# Which of the crystals that contain zinc has the wanted volume per atom?

Task: which of 11 crystals that contain zinc has a volume per atom of 15.0 Å³, within 0.7 Å³? We calculate the volume per atom with PBE in VASP, one candidate at a time.

The table below lists the known mean atomic mass of each candidate.

| candidate | mean atomic mass (u) |
|---|---|
| ZnGeO3 (Cm) | 37.20 |
| ZnSiSbAs (R3m) | 72.54 |
| ZnGeSb2 (I-42d) | 95.38 |
| Zn3CdHg2Se3S3 (Cm) | 86.90 |
| MgZn3Se4 (Pm-3m) | 67.04 |
| LiZnPt2 (P4/mmm) | 115.62 |
| Li2NbZnO4 (P-6m2) | 29.52 |
| MgZnPb6Te8 (P2/m) | 147.11 |
| Zn2GeO3 (P3m1) | 41.90 |
| ZnCdSn4O6 (Cm) | 62.39 |
| ZnCoTe2 (P3m1) | 94.88 |

This rule holds for crystals that contain zinc in earlier results: if the mean atomic mass is higher, the volume per atom is mostly larger too. It guides the search.

First we calculate ZnCdSn4O6. Its volume per atom is 18.1 Å³. Too high. We move to a lower mean atomic mass and choose ZnGeO3, whose mean atomic mass is 37.20 u. The result is 11.5 Å³. From the last two points, a straight line suggests a mean atomic mass near 50.56 u. We take Zn2GeO3, which has 41.90 u. The result is 13.7 Å³. The target was 15.0 Å³. Based on the results and the rule behind the search, the mean atomic mass of the wanted crystal should lie between 41.90 u and 62.39 u. No candidate left to try has a mean atomic mass there. The nearest value came from Zn2GeO3: 13.7 Å³.